Calculations with PBEsol in GPAW 26.7.0 were used to establish at which biaxial strain in the (001) plane the volume per atom of InH2F (P4/mmm) comes to 15.05 Å³, with a tolerance of 0.03 Å³. No settings other than -1.5, -1, -0.5 and 0 % are accessible in the calculations.

An initial calculation at 0 % resulted in 15.14 Å³.
As the result is too high and stretching a crystal usually gives it more volume, the search was moved accordingly. With −0.5 %, 14.99 Å³ was obtained.
It was found that 15.05 Å³ falls between the results for −0.5 % and 0 %, which are neighbouring settings, while neither result is within the tolerance. The search was therefore ended without a match. −0.5 % is the closest, at 14.99 Å³. A linear estimate places the target at about −0.30 %.